## A target bulk modulus among crystals that contain barium

We searched 11 crystals that contain barium for one with a bulk modulus of 187.68 GPa, within 6.00 GPa, computing the bulk modulus of each candidate in turn with PBEsol in VASP 6.6.1. The table below lists the formation energy of each candidate, as known from earlier calculations.

| candidate | structure | formation energy (eV/atom) |
|---|---|---|
| BaPb3Te4 | Pm-3m | -0.68 |
| BaAlPb | P-6m2 | -0.34 |
| BaCa2As2 | Cmc2_1 | -1.14 |
| BaNa2NCl | P4/mmm | -0.73 |
| BaNaVF6 | P312 | -3.20 |
| BaTaNO2 | P4/mmm | -2.42 |
| BaTi2SnO6 | Fm-3m | -2.76 |
| BaBi3 | Cu3Au type | -0.54 |
| BaSrMo2O8 | I-4 | -2.63 |
| Ba2TiTaO6 | P4/mmm | -3.14 |
| BaSrBi | I4/mmm | -0.76 |

Since crystals that contain barium with a higher formation energy have mostly shown a lower bulk modulus in earlier results, the candidates are chosen with this in mind.

1. We started with BaSrMo2O8, which gives 67.16 GPa.
2. As this falls short of the target, we moved to Ba2TiTaO6, a crystal with a lower formation energy (-3.14 eV/atom), which gives 181.74 GPa.

The target, 187.68 GPa, is thus matched within the tolerance, and the search ends with this crystal after two runs.